### Searching crystals of space group I-42m for a target volume per atom

The aim is to find, among 13 crystals of space group I-42m, one with a volume per atom of 16.137 Å³ (tolerance 0.600 Å³). Candidates are calculated one by one using PBEsol in VASP 6.6.1. Each candidate's mean atomic mass, known in advance, is as follows.

```
candidate   mean atomic mass (u)
Al4Sb2AsP                   57.2
ZnBeSi2As4                  53.8
AlCd2AgS4                   61.0
Ga4AsPN2                    51.6
KLaTi2O6                    37.0
Ba6TiSiO10                  58.9
Na2CaSiO4                   22.3
NaScHf2O6                   52.1
Zn4TeSe2S                   72.4
KAg2PS4                     51.8
BeAg2GeS4                   53.2
Zn2AlCuTe4                  91.5
ZnIn2Se4                    87.3
```

Among crystals of space group I-42m, a higher mean atomic mass has mostly gone with a larger volume per atom in earlier results. The search used this as a guide.

1. The search begins with KLaTi2O6, whose volume per atom comes out at 11.729 Å³.
2. To bring the value up, a candidate with a higher mean atomic mass is needed. KAg2PS4, whose mean atomic mass is 51.8 u, gives 21.885 Å³.
3. Draw a straight line through the last two results. It reaches the target near a mean atomic mass of 43.4 u. The closest remaining candidate is Ga4AsPN2 (51.6 u), and it gives 15.874 Å³.

As this is close enough to the target of 16.137 Å³, no further crystals were examined.